The question is which of 10 crystals of space group P-4m2 reaches a mean nearest-neighbour distance of 1.908 Å within 0.020 Å. Calculations with SCAN in GPAW address one candidate at a time. Known mean atomic mass for all candidates:

| candidate | mean atomic mass (u) |
|---|---|
| Ga2AsP | 61.34 |
| LaNbO4 | 49.30 |
| GaAlN2 | 31.18 |
| Ga2SbP | 73.05 |
| Al2SbP | 51.67 |
| ZnHgSe2 | 105.98 |
| HfSiC2 | 57.65 |
| Ga2SbAs | 84.03 |
| SiSnC2 | 42.70 |
| In2SbP | 95.59 |

Earlier results for crystals of space group P-4m2 show that those with a higher mean atomic mass mostly have a larger mean nearest-neighbour distance. This guides the choice of candidates. First candidate: HfSiC2. Its mean nearest-neighbour distance is 1.994 Å. Too high. Next is LaNbO4, with the lower mean atomic mass of 49.30 u, giving 2.141 Å. For LaNbO4 the result moved the wrong way. This shows that mean atomic mass alone does not determine the outcome. The search continues. A candidate with a lower mean atomic mass should bring the value down. The next one is GaAlN2, whose mean atomic mass is 31.18 u, and it gives 1.911 Å. This crystal matches the target of 1.908 Å. The search ends after three runs.